A search through crystals with the half-Heusler structure for a wanted volume per atom

Which of 12 crystals with the half-Heusler structure has a volume per atom of 18.4 Å³, within 0.3 Å³? To answer this, the volume per atom was calculated one candidate at a time using WC in GPAW. The mean atomic mass of every candidate is already known and is listed in the table below.

```
candidate  mean atomic mass (u)
ZrCoAs                     75.0
LiZnAs                     49.1
ZnAgN                      62.4
TiAlMo                     56.9
ZrCoP                      60.4
ZrCoBi                    119.7
ScAuSn                    120.2
InCuSn                     99.0
ZrCoSb                     90.6
HfInAu                    163.4
ScPdSb                     91.0
LuAuSn                    163.5
```

The choice of candidates was guided by earlier results for crystals with the half-Heusler structure, which show that those with a higher mean atomic mass mostly have a larger volume per atom as well.

The first calculation was done for ZrCoAs, and the result is 16.1 Å³. This is too low, so the next candidate should have a higher mean atomic mass: InCuSn, with a mean atomic mass of 99.0 u, which gives 21.1 Å³. A straight line through the last two results puts the target at a mean atomic mass of about 86.0 u. Of the remaining candidates, ZrCoSb comes closest with 90.6 u, and it gives 18.2 Å³. With a result of 18.2 Å³, ZrCoSb meets the target of 18.4 Å³, and the search was completed in three runs.